## Finding a wanted change in volume per atom among selenium-doped crystals

Here we go through 11 selenium-doped crystals, calculating the change in volume per atom of one at a time with r2SCAN in the unnamed code, until one reaches 3.038 % within 0.200 %.

The distance to the site's neighbours of each candidate is known from previous calculations and is given in the table.

| candidate | crystal structure | defect | mean distance to neighbours (Å) |
|---|---|---|---|
| In3SbAs2 | Pm | Se-doped, cell of 24 atoms | 2.78 |
| AlN | zinc blende | Se-doped, cell of 54 atoms | 2.27 |
| Mg2GeO4 | spinel | Se-doped, cell of 56 atoms | 2.18 |
| ZnSnO3 | R-3 | Se-doped, cell of 40 atoms | 2.48 |
| K2BrClO6 | R3m | Se-doped, cell of 40 atoms | 1.66 |
| GaP | zinc blende | Se-doped, cell of 32 atoms | 2.60 |
| W2MoN3 | P-6m2 | Se-doped, +2% biaxial strain in the (0001) plane, cell of 24 atoms | 2.41 |
| TiS | NiAs type | Se-doped, cell of 36 atoms | 2.56 |
| AlIn3BiAs3 | Amm2 | Se-doped, cell of 32 atoms | 2.70 |
| Ti2N | I4_1/amd | Se-doped, cell of 30 atoms | 2.33 |
| BiFeO3 | R3c | Se-doped, cell of 40 atoms | 2.12 |

In earlier results for selenium-doped crystals, a larger distance to the site's neighbours usually came with a smaller change in volume per atom. The search makes use of this.

1. We start with Se-doped AlIn3BiAs3, which gives -1.123 %.
2. We need a higher value, so we choose Se-doped BiFeO3 with its smaller distance to the site's neighbours of 2.12 Å. It gives 3.833 %.
3. Linear estimation from the last two results points to a distance to the site's neighbours of about 2.21 Å. Next is Se-doped Mg2GeO4, closest at 2.18 Å, giving 3.573 %.
4. We need a lower value, so we choose Se-doped AlN with its larger distance to the site's neighbours of 2.27 Å. It gives 3.024 %.

So this is the crystal that matches the target of 3.038 %, and the search ends.